### Finding the share of As replaced by Sb that gives Al5As4P (Imm2) a chosen lattice parameter a

Calculations with WC in SIESTA 5.4.2 are used to find the share of As replaced by Sb at which the lattice parameter a of Al5As4P (Imm2) comes to 4.1307 Å, within 0.0100 Å. The choice is limited to 0, 25, 50, 75 and 100 %, since these are the only settings at which runs can be made.

The first run, at 25 %, gives 4.0706 Å. This is too low. With only one run, the direction is not yet known, so a second run is made at 0 %. It gives 4.0048 Å. A straight line through the last two runs reaches the target at about 48 %. The nearest available setting is 50 %, which gives 4.1367 Å. This is within the tolerance of the target, so the search ends after three runs.